**The share of Ti replaced by Si at which TiO2 (I4_1/amd) reaches a given lattice parameter a**

The runs below search for the share of Ti replaced by Si that gives TiO2 (I4_1/amd) a lattice parameter a of 3.595 Å, allowing 0.010 Å either way. They were done with PBEsol in VASP 6.6.1. Within this data set, results can only be looked up at 0, 25, 50, 75 and 100 %.

At 25 %, the first calculation gives 3.699 Å.

Too high so far. A second point is needed to find the direction, and the run at 75 % gives 3.571 Å.

With the target somewhere between the results at 25 % and 75 %, the next setting is 50 %, and the result is 3.596 Å.

This meets the target of 3.595 Å within the tolerance. The search took three runs in total.